Among 12 crystals of space group I4_1/amd that contain oxygen, one with a band gap of 2.29 eV, within 0.20 eV, is to be found. Candidates are calculated one at a time with PBE in the unnamed code.

Values of mean nearest-neighbour distance from earlier calculations are given for each candidate in the table below.

```
candidate  mean nearest-neighbour distance (Å)
Cr2AlO4                                 1.8805
WPbO4                                   1.9266
TiO2                                    1.9458
ScPO4                                   1.6589
CaCrO4                                  1.7820
VO2                                     1.9226
YPO4                                    1.6865
LuAgO2                                  2.2711
HfSiO4                                  1.7219
NdCuO2                                  2.2901
CaMnO2                                  2.2904
LaPO4                                   1.7171
```

Previous results for crystals of space group I4_1/amd that contain oxygen indicate that a larger mean nearest-neighbour distance mostly comes with a smaller band gap. Candidates were chosen with this in mind.

First candidate: LaPO4. Result: 4.71 eV. Since the last value exceeds the target, a candidate with a larger mean nearest-neighbour distance is chosen. TiO2 (1.9458 Å) gives 2.13 eV. This crystal is the one sought, and the search ends.